**Searching crystals of space group Fmm2 that contain silicon for a wanted Sommerfeld coefficient**

The task was to find a crystal with a Sommerfeld coefficient of 1.575 mJ/(K²·mol of atoms), within 0.030 mJ/(K²·mol of atoms), among 8 crystals of space group Fmm2 that contain silicon. Calculations used PBEsol+DMFT in w2dynamics 1.1.5 on the bands of Quantum ESPRESSO 7.5, one crystal after another. The geometries came from an earlier relaxation with r2SCAN. DMFT describes the paramagnet at 600 K.

We started from earlier results. The table gives the maximum instantaneous d-shell moment for each candidate.

```
candidate,max. instantaneous moment of a d shell (μB)
ZrTa2NbSi2,1.737
ZrTa2MoSi2,1.776
Ta3MoSi2,1.757
Zr3MoSi2,1.795
Ti3MoSi2,1.766
V3MoSi2,1.915
TiTa3Si2,1.609
Ta3NbSi2,1.723
```

Among crystals of space group Fmm2 that contain silicon, a larger maximum instantaneous d-shell moment had mostly gone with a larger Sommerfeld coefficient in earlier results. We used this to choose.

Ta3NbSi2 was calculated first. The Sommerfeld coefficient was 1.155 mJ/(K²·mol of atoms). That was too low. So a crystal with a larger maximum instantaneous d-shell moment came next: Ti3MoSi2, with 1.766 μB. It gave 2.137 mJ/(K²·mol of atoms). The linear estimate gave a maximum instantaneous d-shell moment of about 1.741 μB. ZrTa2NbSi2, at 1.737 μB, was the nearest candidate left. Its result was 1.591 mJ/(K²·mol of atoms). This was the crystal we were looking for. The search stopped.